The aim here is to find the biaxial strain in the (001) plane at which InHO2 (Pmn2_1) has a density of 5.96 g/cm³, give or take 0.01 g/cm³. Each run uses PBE in SIESTA 5.4.2. The available settings are limited to -3.6, -2.4, -1.2 and 0 %.

The first run, at 0 %, gives 5.86 g/cm³. So far the result is too low, and stretching a crystal usually lowers its density. That points to −1.2 %, and the run there gives 5.95 g/cm³. That falls within tolerance, which finishes the search in two runs.